Which of 14 crystals that contain vanadium reaches a shear modulus of 129.3 GPa? A deviation of up to 5.0 GPa is accepted. The candidates are calculated one after the other, using PET-OMAD-S in UPET 0.3.1.

Known values of the formation energy from earlier calculations are listed for all candidates.

| candidate | structure | formation energy (eV/atom) |
|---|---|---|
| Ta3VSi4 | Pmm2 | -0.354 |
| VZn3N3 | P6_3/mmc | -0.240 |
| VWGe2 | Pmm2 | -0.019 |
| YNb5VSn6 | Cmm2 | -0.354 |
| Ta2VSi6 | C222 | -0.566 |
| HfV4Si3 | I4/mcm | -0.491 |
| V3Cu | Cu3Au type | 0.114 |
| TaVWN3 | Amm2 | -1.031 |
| Nb2VCN2 | I4mm | -0.969 |
| V2Mo | cubic Laves | 0.000 |
| YVAl6 | Cmmm | -0.240 |
| TaNbVC3 | I4mm | -0.576 |
| VW3Si8 | P2/m | -0.475 |
| Nb4VC5 | R-3m | -0.584 |

For crystals that contain vanadium, earlier results link the formation energy to the shear modulus. A higher formation energy mostly means a lower shear modulus. Candidates are chosen accordingly.

VWGe2 is calculated first. It gives 72.8 GPa. The result falls short. The search moves to a lower formation energy. The candidate is Ta3VSi4, at -0.354 eV/atom. The result is 67.2 GPa. The step to Ta3VSi4 went the wrong way. The formation energy is therefore not the only factor. Since the value is too low, TaNbVC3 follows. Its formation energy of -0.576 eV/atom is lower. The calculation gives 163.8 GPa. Linear estimate: formation energy of about -0.497 eV/atom. Nearest remaining candidate: HfV4Si3, at -0.491 eV/atom. Result: 97.4 GPa. A straight line through the last two results puts the target at a formation energy of about -0.532 eV/atom. Among those left, Ta2VSi6 comes nearest, at -0.566 eV/atom. It gives 127.8 GPa. Its value meets the target of 129.3 GPa within the tolerance. The search stops with this crystal.